Matching a set bulk modulus: survey of crystals of space group P2/m

Which of 10 crystals of space group P2/m has a bulk modulus of 151.74 GPa, within 4.00 GPa? Candidates are calculated one by one, using LDA in VASP 6.6.1.

Earlier calculations give the following values of formation energy for the candidates.

```
candidate   formation energy (eV/atom)
FeNiS4                           -0.66
ScInCu2O4                        -2.01
FeRuSe4                          -0.50
FeRuS4                           -0.82
Sc8AlInN10                       -1.98
YSc2AlN4                         -1.90
YScAl2N4                         -1.74
FeRuTe4                          -0.33
CoOsSb4                          -0.14
CuSbBr4                          -0.71
```

The selection draws on earlier results for crystals of space group P2/m, in which a higher formation energy has mostly been accompanied by a lower bulk modulus. First candidate: FeNiS4, giving a bulk modulus of 159.03 GPa. The value exceeds the target. We therefore moved to FeRuSe4, whose formation energy is higher at -0.50 eV/atom, and obtained 152.03 GPa. The result lies within tolerance of the target of 151.74 GPa, so the search closes with this crystal.